The aim is to find the share of Pt replaced by Ga at which the density of states near the Fermi level of AgPt3 (Cu3Au type) reaches 0.572 states/eV per atom, within 0.009 states/eV per atom. This is determined from HSE06 calculations in the unnamed code. Results can be obtained for 0, 3.7, 8.33 and 16.67 %, and for no setting in between or beyond.

Starting at 0 %, the result is 0.651 states/eV per atom.

The first run used the setting at one end of the range. Its value was too high. Only settings on one side are left, so 3.7 % is next. It gives 0.575 states/eV per atom.

With this result the target of 0.572 states/eV per atom is met within the tolerance, after two runs in total.